Here the search runs over 11 films with (11-20) faces that contain tin, seeking an ionisation energy of 4.510 eV within 0.020 eV. We compute one candidate at a time, with PBEsol in Quantum ESPRESSO. The following table collects the band gap of the candidates, as found in earlier calculations.

\begin{tabular}{lrrr}
\hline
candidate & crystal structure & film & band gap (eV) \\
\hline
Ge4SnTe4S(11-20) & R3m & 6.3 Å & 0.378 \\
Ge2SnSe2S(11-20) & P3m1 & 7.9 Å & 0.791 \\
Si3Ge2Sn(11-20) & P3m1 & 4.0 Å, H-capped & 1.970 \\
Si5Sn(11-20) & P3m1 & 4.0 Å, H-capped & 1.992 \\
Si2GeSnC2(11-20) & P3m1 & 7.0 Å & 0.000 \\
SnPb4TeSe4(11-20) & R3m & 4.3 Å & 1.278 \\
Si6SnC(11-20) & R3m & 3.7 Å & 0.184 \\
Sn2SeS(11-20) & R-3m & 8.3 Å & 0.735 \\
Sn5Te4Se(11-20) & R-3m & 4.4 Å & 0.843 \\
Sn2Pb3Se4S(11-20) & R3m & 4.2 Å & 1.284 \\
Si3Sn(11-20) & P3m1 & 6.0 Å, H-capped & 1.990 \\
\hline
\end{tabular}

Among films with (11-20) faces that contain tin, a larger band gap has mostly gone together with a higher ionisation energy in earlier results, and we use this to choose. Our first choice is Si3Sn(11-20). Its ionisation energy is 5.109 eV. The value exceeds the target, so we turn to a crystal with a smaller band gap. For Si6SnC(11-20), at 0.184 eV, the result is 4.738 eV. The result lies above the target. We therefore move to Si2GeSnC2(11-20), with a smaller band gap of 0.000 eV, and obtain 4.435 eV. The search ends without a match. On the results so far and the rule guiding the search, the crystal sought should have a band gap between 0.000 eV and 0.184 eV, yet none of the untried candidates falls in that range. The closest result was that of Si2GeSnC2(11-20), at 4.435 eV.